## Adjustment of pressure to set the lattice parameter a of Pd3PtSi2Ge2 (Pm)

Calculations with PBEsol in VASP were used to find the pressure giving Pd3PtSi2Ge2 (Pm) a lattice parameter a of 5.613 Å, within 0.003 Å. The set of settings was fixed in advance at 0, 2, 4 and 6 GPa, so runs could be made at these values only.

The first run, at 0 GPa, gave 5.636 Å. The result up to this point was too high, and pressure usually shortens the lattice parameters. The search therefore went on with 4 GPa, which gave 5.596 Å.

A linear estimate from the last two runs put the target at about 2.3 GPa. The run was made at 2 GPa, the nearest available, and gave 5.615 Å. This was within the tolerance, and the search ended after three runs.

Each run described above appears below, in the order in which it was made.

```
pressure (GPa)  a (Å)
0               5.636
4               5.596
2               5.615
```